Crystals of space group P2_1/c screened for a target minimum direct gap

We look for a crystal with a minimum direct gap of 1.03 eV, within 0.10 eV, among 8 crystals of space group P2_1/c. Candidates are calculated one at a time with PBEsol, using Quantum ESPRESSO. For each candidate, the formation energy has been calculated before. These values are collected in the table below.

```
candidate  formation energy (eV/atom)
CaSc2ZrO6                     -3.3262
SnSiO4                        -2.1866
SrSc2ZrO6                     -3.2828
CaMgO4                        -1.8716
MgSc2ZrO6                     -3.3501
LiCO2                         -1.6735
NaSb                          -0.3134
BaSc2ZrO6                     -3.2793
```

The selection is guided by a trend seen in earlier results for crystals of space group P2_1/c: a higher formation energy mostly comes with a smaller minimum direct gap. A first calculation for MgSc2ZrO6 gives a minimum direct gap of 4.05 eV. This is too high, so the next candidate has a higher formation energy: NaSb, whose formation energy is -0.3134 eV/atom. It gives 0.59 eV. Since the value is too low, the next choice is LiCO2, with a lower formation energy of -1.6735 eV/atom. The result is 3.37 eV. Summary of the search: no match was found. The formation energy of the wanted crystal is expected to lie between -1.6735 eV/atom and -0.3134 eV/atom, based on the values obtained so far and the selection rule. The untried candidates all fall outside this range. The closest computed value is 0.59 eV, for NaSb.